Among 12 crystals of space group P3m1, we seek a maximum zone-centre phonon frequency without LO shift of 620.27 cm⁻¹, within 20.00 cm⁻¹. Each trial is one PET-OMat-S calculation in UPET 0.3.1.

Each candidate's mean atomic mass is available from the start:

| candidate | mean atomic mass (u) |
|---|---|
| HfTiCN | 63.1 |
| Ti3Nb2Cu5 | 64.7 |
| Si2GeSnO8 | 31.3 |
| Si5Ge3SnC3 | 42.8 |
| ZrGeSnC | 73.6 |
| ZnPbTe2 | 131.9 |
| Co5CuPt2 | 93.5 |
| CoRh | 80.9 |
| Zn2CdHgO4 | 63.5 |
| In2CS | 68.4 |
| Al4Sb3As | 68.5 |
| TiWC | 81.2 |

Guide: in earlier results for crystals of space group P3m1, the maximum zone-centre phonon frequency without LO shift is mostly lower where the mean atomic mass is higher. Candidate 1 is In2CS, which gives 504.97 cm⁻¹. Since the value is too low, HfTiCN follows, its mean atomic mass being lower at 63.1 u. It yields 630.71 cm⁻¹. This is the crystal sought, found after two runs.